# Which biaxial strain in the (10-10) plane gives AlN (P6_3/mmc) the wanted band gap

The task is to find the biaxial strain in the (10-10) plane at which AlN (P6_3/mmc) has a band gap of 3.176 eV, to within 0.020 eV. The calculations use PBE in the unnamed plane-wave code. The choice of settings is limited to -1.5, -0.75, 0, +0.75 and +1.5 %.

At 0 %, the first calculation yields 3.252 eV. Too high, but a single point does not tell the direction. The second run, at +1.5 %, gives 3.084 eV. The linear estimate from the last two runs is about +0.68 %. We use the closest setting, +0.75 %, and get 3.169 eV. This meets the target of 3.176 eV within the tolerance, and the search stops.